## Screening crystals of space group C2 for a target density

Using HSE06 in the unnamed plane-wave code, I went through 13 crystals of space group C2 one at a time to find one with a density of 12.41 g/cm³, allowing 0.20 g/cm³.

Each candidate's mean atomic mass was known in advance and is given here.

```
candidate	mean atomic mass (u)
Al2Cu2Te3S	74.5
GaAg2BSe2S2	64.8
CoPd5C2	76.9
Li2In4Bi2Se3S	96.7
In2Cu2Te3S	96.4
Cu3Au2Sn	117.2
Al2Au2SeS3	77.9
Ga4Cu2P2Se3S	61.4
Ga2Cu2Te3S	85.2
In2CuAgTe2Se2	101.8
ZnCu2SiSe2S2	55.3
Al2Ag2TeSe3	79.3
Cd2Sn2AsP3	78.8
```

I relied on a trend seen in earlier results for crystals of space group C2: a higher mean atomic mass mostly came with a higher density. The search began with Al2Au2SeS3, for which I got 5.96 g/cm³. The result fell short, so the next pick was Cu3Au2Sn, which has a higher mean atomic mass (117.2 u). That gave 12.47 g/cm³. With this crystal inside the tolerance, the search was complete after two runs.